Identifying, among crystals of space group C2, a crystal with a given band gap

Among 15 crystals of space group C2, a crystal with a band gap of 4.8 eV, within 0.2 eV, was sought by calculating the band gap of one candidate after another with r2SCAN in VASP 6.6.1. The underlying structures are those obtained from an earlier relaxation with PBEsol.

Each candidate's mean atomic mass, which is known in advance, appears in the following table.

| candidate | mean atomic mass (u) |
|---|---|
| In2Au2S3O3 | 76.78 |
| AlGa3Ag4Te4Se4 | 93.37 |
| YScHf2O7 | 54.80 |
| TiSi2O6 | 22.23 |
| Si2GeSnO8 | 31.29 |
| Mg3ZnGe4O12 | 31.04 |
| Al5Sb2AsN2 | 48.14 |
| Ti2RuSeS2 | 56.65 |
| Al2In2SbAs3 | 78.77 |
| Re2N3F3 | 58.93 |
| YAlSi2O7 | 25.82 |
| Hf2Si3Ge | 85.64 |
| RhRu | 101.99 |
| ZrHfSi3Ge | 71.10 |
| In2AgAuSn6 | 124.67 |

The choice was guided by earlier results for crystals of space group C2, in which a higher mean atomic mass usually accompanied a smaller band gap.

The first candidate is In2AgAuSn6, whose band gap comes out as 0.0 eV. Too low a value calls for a lower mean atomic mass, so Ti2RuSeS2, with 56.65 u, follows and gives 0.0 eV. The result lies below the target, and the search moves to a lower mean atomic mass. For TiSi2O6 (22.23 u) the calculation yields 4.8 eV. This crystal is therefore the one that was sought, and the search ended there.